The question is at which biaxial strain in the (111) plane the volume per atom of AlP (zinc blende) comes to 21.1 Å³ to within 0.1 Å³. It is answered by calculations with PBE in VASP. No setting other than -1.6, -0.8, 0, +0.8 and +1.6 % can be used in the runs.

Starting at 0 %, the calculation yields 20.9 Å³. The current result is too low. It is known that stretching a crystal usually gives it more volume, so the search moves to +0.8 %, where the value is 21.1 Å³. That lies within the tolerance, and no further runs are needed.